This section determines the pressure at which ScGa3N4 (P-6m2) has a minimum direct gap of 0.97 eV, within 0.01 eV, using PBE in Quantum ESPRESSO. For this search, the permitted settings are 0, 1.5, 3, 4.5 and 6 GPa and no others.

The first run, at 6 GPa, gives 1.18 eV.

Because the opening run already used the outermost setting and came out too high, the search could move in one direction only. The next run used 3 GPa, with the result 1.05 eV.

According to a straight line through the last two runs, about 1.2 GPa should meet the target. The run at 1.5 GPa, the closest setting, gives 0.97 eV.

This lies within the tolerance, and the search ends here.

In the table that follows, each run is given in the order in which it was performed.

| pressure (GPa) | minimum direct gap (eV) |
|---|---|
| 6 | 1.18 |
| 3 | 1.05 |
| 1.5 | 0.97 |